The aim is to identify, among 14 crystals that contain chromium, a crystal whose maximum atomic spin moment is 2.98 μB to within 0.09 μB. Candidates are calculated one after another with PBEsol using Quantum ESPRESSO 7.5.

Earlier calculations give the following values of volume per atom for the candidates.

| candidate | structure | volume per atom (Å³) |
|---|---|---|
| Cr2AlCuTe6 | R3 | 23.623 |
| CrFeAs2 | Pmc2_1 | 13.508 |
| ZnCr4FeS8 | F-43m | 17.082 |
| CrAs2O6 | P-31m | 9.975 |
| Zr2Ti2CrN5 | Immm | 10.302 |
| CrSb2O6 | P-31m | 11.648 |
| Mn8Cr | I4/mmm | 10.557 |
| Cr3TlB4 | Pmmm | 9.684 |
| CrTe | rock salt | 22.249 |
| MgCr2Se4 | spinel | 21.311 |
| LiCrTe2 | P-3m1 | 22.199 |
| TiCrSb2 | P-3m1 | 20.286 |
| Ta4Cr2N3 | C2/m | 11.942 |
| CrO2 | Pbcn | 9.163 |

The search draws on a tendency seen in earlier results for crystals that contain chromium, where those with a larger volume per atom mostly also have a larger maximum atomic spin moment. Calculated first, MgCr2Se4 has a maximum atomic spin moment of 2.83 μB. Too low, so the search moves to a larger volume per atom. LiCrTe2, with 22.199 Å³, gives 3.01 μB. This value lies within the tolerance, which identifies the crystal sought. The search stops after two runs.